# A worked search: the mean nearest-neighbour distance of crystals that contain lead

Which of 13 crystals that contain lead had a mean nearest-neighbour distance of 2.872 Å, within 0.040 Å? To find out, we calculated the mean nearest-neighbour distance of one candidate at a time, using PBEsol in GPAW.

Before starting, we collected the known mean atomic mass of each candidate in a table.

```
candidate     structure  mean atomic mass (u)
Ti2SnPbO6           R-3                 51.76
HfSiGePbO8           P2                 51.20
Cs2PbCl6          Fm-3m                 76.19
BaTi2PbO6        Pmc2_1                 53.63
CdPbS2             R-3m                 95.93
SnPbSeS            P3m1                109.24
SnPb          CsCl type                162.95
Sr2HfPbO6         Fm-3m                 65.69
CaTiPb2O6          P4mm                 59.83
Sn2Pb3Te3Se2       Imm2                139.98
PbO           rock salt                111.60
LiRuPb2         Heusler                130.60
ZrCu2PbSe4           Pm                 92.67
```

Our choice was guided by earlier results for crystals that contain lead. In those, a higher mean atomic mass had mostly come with a larger mean nearest-neighbour distance.

The search started with CaTiPb2O6. The calculation gave 2.063 Å.

This was too low, so next we chose a crystal with a higher mean atomic mass: LiRuPb2, whose mean atomic mass is 130.60 u. It gave 2.898 Å.

Since this matched the target of 2.872 Å closely enough, we had found the crystal we wanted.